Which of 8 crystals that contain nickel had a density of states near the Fermi level of 0.23 states/eV per atom, within 0.03 states/eV per atom? The density of states near the Fermi level was calculated for one candidate at a time with PBE in ABINIT.

The table gives the mean atomic mass of each candidate, known in advance.

| candidate | structure | mean atomic mass (u) |
|---|---|---|
| NiRu | P4/mmm | 79.9 |
| Fe2Ni | CdI2 type | 56.8 |
| Co2NiSi6 | P-3m1 | 38.3 |
| NiGe | Pnma | 65.7 |
| Co2NiGe6 | P-3m1 | 68.0 |
| Co2NiSn6 | P-3m1 | 98.8 |
| NiW3 | Cu3Au type | 152.6 |
| Al3Ni2 | P-3m1 | 39.7 |

This rule held for crystals that contain nickel in earlier results: those with a higher mean atomic mass mostly had a higher density of states near the Fermi level. It shaped the order of the search. The first candidate was NiGe, with a density of states near the Fermi level of 0.30 states/eV per atom. Too high, and the search moved to a lower mean atomic mass, choosing Fe2Ni (56.8 u), which gave 0.95 states/eV per atom. Fe2Ni went against the rule of thumb and moved the result away from the target. Other factors besides the mean atomic mass were at work, and the search continued. With the result too high, the next pick was Co2NiSi6, whose mean atomic mass was lower at 38.3 u. It gave 0.23 states/eV per atom. That was close enough to 0.23 states/eV per atom, so this crystal was the one the search had been looking for. It took three runs.